Goal: find the biaxial strain in the (0001) plane at which Na3LiS4 (P3m1) has a volume per atom of 20.5 Å³ within 0.1 Å³, using PET-OMat-S calculations in UPET 0.3.1. At settings other than -2, -1, 0, +1 and +2 %, no runs can be done.

Starting at +1 % yields 21.6 Å³. It is known that stretching a crystal usually gives it more volume. With the current value too high, that points to 0 %, and the run there gives 21.2 Å³.

From the last two results, a straight line suggests roughly -1.7 %. The nearest choice is -2 %, which gives 20.5 Å³. Target reached: -2 % gives 20.5 Å³, close enough to 20.5 Å³, after three runs in all.